At which biaxial strain in its plane does the band gap of SiSnSe2S2 (single layer) come to 0.469 eV, within 0.006 eV? This question is addressed by SCAN calculations performed with VASP. The crystal structures had previously been relaxed with PBEsol. The settings considered here are limited to -1.2, 0, +1.2 and +2.4 %.

The search begins at +2.4 %, where the value is 0.501 eV. The starting setting lay at the end of the available range and produced a value that was too high. Only settings on one side are thus admissible, and 0 %, tested next, gives 0.435 eV. The last two runs, joined by a straight line, indicate a setting of about +1.2 %. The nearest available choice is +1.2 %, returning 0.471 eV. The target is reproduced within the tolerance, and the search terminates at this point.